Among 12 crystals of two elements, one with a band gap of 5.2 eV within 0.3 eV is searched for. Each candidate is calculated in turn with r2SCAN+D4 using VASP 6.6.1. The crystal structures were relaxed with PBEsol before these calculations. Each candidate is listed below together with its known mean atomic mass.

| candidate | mean atomic mass (u) |
|---|---|
| K2S (antifluorite) | 36.75 |
| InS (Pnnm) | 73.44 |
| SiO2 (P3_221) | 20.03 |
| In2O3 (Pnma) | 55.53 |
| TeO2 (P4_32_12) | 53.20 |
| Al2O3 (C2/m) | 20.39 |
| NaHg (Cmcm) | 111.79 |
| Si3N4 (P6_3/m) | 20.04 |
| SiO2 (P4_32_12) | 20.03 |
| GaN (rock salt) | 41.87 |
| CeS (rock salt) | 86.09 |
| MgO (wurtzite) | 20.15 |

Among crystals of two elements, a higher mean atomic mass has mostly been found together with a smaller band gap in earlier calculations, and the search is guided accordingly.

The search starts with NaHg, for which 0.0 eV is obtained. Since the value is too low, GaN is calculated next for its lower mean atomic mass of 41.87 u. The result is 1.1 eV. Too low. A lower mean atomic mass is chosen next, that of SiO2 (P3_221) (20.03 u), which yields 6.5 eV. From a straight line through the two latest results, a mean atomic mass of about 25.29 u is expected. Of the remaining crystals, Al2O3 (20.39 u) is nearest, giving 5.5 eV. This matches 5.2 eV within the tolerance, so the search is concluded with this crystal.